Among 8 crystals of space group Pn-3m, the aim is to find one with a density of 9.8 g/cm³, within 0.2 g/cm³. The density is calculated with PET-MAD-S 1.6 in UPET 0.3.1, one candidate at a time. The mean atomic mass of each candidate needs no new calculation. It is given in the table below.

\begin{tabular}{lr}
\hline
candidate & mean atomic mass (u) \\
\hline
Mg3BeC2 & 17.66 \\
Hg3As2 & 150.32 \\
Hg3Bi2 & 203.95 \\
Cu2S & 53.05 \\
Cu2O & 47.70 \\
Zn3As2 & 69.20 \\
Cu2Se & 68.69 \\
Cd2HF3 & 47.14 \\
\hline
\end{tabular}

For crystals of space group Pn-3m, those with a higher mean atomic mass have mostly shown a higher density in earlier results. The choice of the next candidate follows this pattern.

Cu2O is calculated first. The result is 6.2 g/cm³.

The value falls short of the target, so the search moves to a higher mean atomic mass. The next candidate, Hg3As2, has 150.32 u. It yields 9.2 g/cm³.

The target lies above this value. The next crystal should have a higher mean atomic mass, and Hg3Bi2, at 203.95 u, is chosen. Its result is 9.9 g/cm³.

This crystal meets the target of 9.8 g/cm³ within the tolerance. Three runs were needed in total.